The question is simple: for which biaxial strain in the (100) plane does the band gap of Ga5InSe4S2 (Cm) come to 0.81 eV, within a margin of 0.01 eV? Calculations with PBE+D3(BJ) in GPAW supply the answer. Only certain settings are open to the calculations here, namely 0, +1.2, +2.4 and +3.6 %.

A first calculation at 0 % comes out at 0.90 eV. The search began at an extreme setting, and the result came out too high. That leaves settings on one side only. Trying +1.2 % next gives 0.81 eV. That lies within the tolerance, and no further runs are needed.